Searching crystals that contain sulfur for a target density

Among 12 crystals that contain sulfur, we want one whose density comes to 4.02 g/cm³, within 0.10 g/cm³. Calculations run one candidate at a time with HSE06 in VASP. The table below lists the mean atomic mass of each candidate, which is already known.

| candidate | mean atomic mass (u) |
|---|---|
| Ca2Pb2BiSbS (I4mm) | 122.48 |
| CaWS4 (I4_1/a) | 58.69 |
| MgGe2SeS2 (I4/mmm) | 52.11 |
| Cd4TeSeS2 (Cm) | 90.04 |
| Pb8Te3SeS4 (Pm) | 140.48 |
| ZnCu2GeS4 (Ama2) | 49.17 |
| Zn2Cd2SeS3 (R3m) | 66.34 |
| ZnCuAgSiS4 (I-4) | 49.14 |
| ZnCd3TeSe2S (Amm2) | 90.03 |
| Sc2CuAgS4 (I-4) | 48.70 |
| Mg4CdSe3S2 (I-4m2) | 51.07 |
| AlCd2AgS4 (I-42m) | 60.99 |

Earlier results for crystals that contain sulfur show that those with a higher mean atomic mass mostly have a higher density, which helps choose where to look next.

The search begins with Mg4CdSe3S2. Its density is 3.36 g/cm³.

Too low a value calls for a higher mean atomic mass. The candidate AlCd2AgS4, with 60.99 u, is calculated next and gives 4.33 g/cm³.

A linear estimate based on the last two results gives a mean atomic mass of roughly 57.82 u. Among those left, CaWS4 is closest at 58.69 u. Its result is 3.96 g/cm³.

So this is the one, and no further candidates need checking.